**The effective electron mass of crystals of space group P3m1 and the search for a wanted value**

Which of 12 crystals of space group P3m1 has an effective electron mass of 0.343 mₑ, within 0.010 mₑ? Calculations with LDA in Quantum ESPRESSO 7.5 answer this, one candidate at a time. It should be said that the structures were not relaxed in these calculations but had been relaxed beforehand with PBEsol. The minimum direct gap of each candidate is already known from earlier calculations and is listed in the following table.

| candidate | minimum direct gap (eV) |
|---|---|
| ZnCd2SeS2 | 0.46 |
| GaBN2 | 3.40 |
| Zn6BeHgS8 | 1.09 |
| ScAl3N4 | 2.95 |
| Sc3Al2InN6 | 1.68 |
| Al2Ga3InN6 | 0.90 |
| AlGaInN3 | 0.84 |
| Y3Al2InN6 | 1.23 |
| Zn2BeCd3S6 | 1.25 |
| MgCdSe2 | 1.14 |
| Zn6CdHgS8 | 0.68 |
| HfSiC2 | 1.30 |

Earlier results for crystals of space group P3m1 show that those with a larger minimum direct gap mostly have a larger effective electron mass as well, and this guides the choice among the candidates.

We begin with ScAl3N4, for which the calculation gives 0.922 mₑ. The value is above the target, and the next candidate is therefore Zn6CdHgS8, whose minimum direct gap of 0.68 eV is smaller. Its result is 0.138 mₑ. Joining the last two results by a straight line suggests a minimum direct gap of about 1.27 eV for the target. Among the crystals not yet calculated, Zn2BeCd3S6, with 1.25 eV, lies nearest, and its result is 0.159 mₑ. To raise the result, a crystal with a larger minimum direct gap is chosen, namely Sc3Al2InN6 at 1.68 eV, and it yields 0.348 mₑ. The value lies within the tolerance, so this is the crystal the search was meant to find.